Which share of Sb replaced by As gives AlSb (zinc blende) a density of 3.753 g/cm³? We accept results within 0.020 g/cm³. The calculations use VASP with PBE. Only a fixed set of settings can be used. These are 0, 25, 50, 75 and 100 %.

Our first calculation is at 100 %. It yields 3.594 g/cm³.

The first run already sat at an end of the range and came out too low. So the search can only move in one direction. We try 75 % next. It gives 3.752 g/cm³. The result lies within the tolerance of the target value. We stop.